### Mg2TiGeO6 (R3): finding the biaxial strain in the (0001) plane for a given mean nearest-neighbour distance

Problem: at which biaxial strain in the (0001) plane does the mean nearest-neighbour distance of Mg2TiGeO6 (R3) reach 1.9327 Å, to within 0.0007 Å? This is answered by calculations with MACE-MPA-0 in MACE 0.3.16. Only 0, +0.5, +1 and +1.5 % may be used as settings for the runs.

Run 1 at 0 %: 1.9178 Å. So far the result is too low, and stretching a crystal usually moves its atoms apart. This points to +0.5 %, where we obtain 1.9224 Å. A straight line through the last two runs reaches the target at about +1.62 %. The nearest available setting is +1.5 %, which gives 1.9322 Å. This falls within the tolerance, which ends the search.